For AlN (wurtzite), the density depends on pressure. Which value gives 3.217 g/cm³, within 0.005 g/cm³? optB88-vdW calculations in SIESTA decide. Each run must use one of the listed settings. These are 0, 1.5, 3, 4.5 and 6 GPa.

At 0 GPa, the first run gives 3.172 g/cm³.

We know that pressure raises the density. The current value is too low. This points to 3 GPa as the next setting. The result is 3.220 g/cm³.

It meets the tolerance. In total the search took two runs.

An interpolation between runs suggests exactly 3.217 g/cm³ at roughly 2.81 GPa.